A wanted density for KPd2O3 (R-3m) by adjusting the biaxial strain in the (0001) plane

At which biaxial strain in the (0001) plane does the density of KPd2O3 (R-3m) reach 4.85 g/cm³, within 0.01 g/cm³? Runs with PBE in GPAW answer this. Only the settings -1, -0.5, 0, +0.5 and +1 % are available for calculation, and no values in between can be run.

At 0 %, the first calculation gives 4.79 g/cm³. It is known that stretching a crystal usually lowers its density. Because the current value is too low, the next run used -0.5 % and obtained 4.83 g/cm³. The step helped but fell short. Further on, at -1 %, the result is 4.86 g/cm³. This is within the tolerance. The search is complete after three runs.